**The strain along [001] under uniaxial stress at which ZrMoSi4 (P2) reaches a target density**

At which strain along [001] under uniaxial stress does the density of ZrMoSi4 (P2) come to 5.79 g/cm³, within 0.01 g/cm³? I answered this with calculations using LDA in CP2K 2026.2. Only -1.6, -0.8, 0, +0.8 and +1.6 % can be used as settings.

I started at 0 %, which gives 5.76 g/cm³. The value so far is too low. Since stretching a crystal usually lowers its density, I moved to -1.6 %, which gave 5.82 g/cm³. Drawing a straight line through the two most recent results puts the target at roughly -0.80 %. The nearest setting I can use is -0.8 %. It gives 5.79 g/cm³. The value is within the tolerance, so the search was complete after three runs.